### Mean nearest-neighbour distance as a selection criterion for crystals of four elements

Calculations with PBEsol in GPAW are carried out on 11 crystals of four elements, one at a time, to find one with a mean nearest-neighbour distance of 2.03 Å, within 0.02 Å. Each candidate is listed below together with its mean atomic mass, which is already known.

```json
[
  {"candidate": "Sc6AlB2Sb", "structure": "P4/mmm", "mean atomic mass (u)": 44.01},
  {"candidate": "GaInBiP", "structure": "R3m", "mean atomic mass (u)": 106.12},
  {"candidate": "CoNi2AuSn4", "structure": "P2/m", "mean atomic mass (u)": 106.02},
  {"candidate": "ScNbI2N2", "structure": "P-6m2", "mean atomic mass (u)": 69.95},
  {"candidate": "Sr2ReWO6", "structure": "Fm-3m", "mean atomic mass (u)": 64.13},
  {"candidate": "AlGa2InAs4", "structure": "P-4m2", "mean atomic mass (u)": 72.62},
  {"candidate": "ZrTaSiGe", "structure": "Pm", "mean atomic mass (u)": 93.22},
  {"candidate": "ZnAlAsSe", "structure": "R3m", "mean atomic mass (u)": 61.56},
  {"candidate": "Zr2CoNiO6", "structure": "R3", "mean atomic mass (u)": 39.61},
  {"candidate": "Hf4PtSnC4", "structure": "P3m1", "mean atomic mass (u)": 107.58},
  {"candidate": "TiSiGe2O8", "structure": "Pmmn", "mean atomic mass (u)": 29.10}
]
```

The selection of candidates is guided by earlier results for crystals of four elements, in which a higher mean atomic mass mostly goes with a larger mean nearest-neighbour distance.

Sc6AlB2Sb is taken as the first candidate. The calculated mean nearest-neighbour distance is 2.48 Å. The value lies above the target. The search therefore moves to TiSiGe2O8, whose mean atomic mass of 29.10 u is lower, and obtains 1.84 Å. The straight line through the two latest results reaches the target at a mean atomic mass near 33.53 u. Zr2CoNiO6, whose mean atomic mass of 39.61 u is the closest among those left, gives 2.03 Å. The value agrees with the target of 2.03 Å within the tolerance, so this crystal is the one being looked for.